# Tuning the density of Sr2TiNbO6 (P4/mmm) by biaxial strain in the (001) plane

At which biaxial strain in the (001) plane does Sr2TiNbO6 (P4/mmm) have a density of 5.097 g/cm³? Tolerance 0.008 g/cm³. Runs use MACE-MPA-0 in MACE 0.3.16. Settings are limited to 0, +0.75, +1.5 and +2.25 %. Other values cannot be run.

Run 1, at 0 %, gives 5.266 g/cm³. So far the value is too high. We know that stretching a crystal usually lowers its density. That points to +1.5 %, which gives 5.157 g/cm³. A line through the last two points hits the target near +2.33 %. Closest option is +2.25 %. Got 5.101 g/cm³. This is within the tolerance of the target. The search ends.

Table of runs, in order:

```
strain (%)  density (g/cm³)
0                     5.266
1.5                   5.157
2.25                  5.101
```